The target is a density of 8.42 g/cm³ ± 0.02 g/cm³ for CoSe (NiAs type). The required pressure is found from PBEsol runs in VASP 6.6.1. The accessible settings are restricted to 0, 2, 4 and 8 GPa.

A first calculation at 0 GPa yields 8.22 g/cm³. The value is too low. Since pressure raises the density, the next setting is 2 GPa, which gives 8.32 g/cm³.

The last two results, joined by a straight line, meet the target near 4.0 GPa. At 4 GPa, the closest available setting, the value is 8.42 g/cm³. This is within tolerance of the target, and no further runs are needed.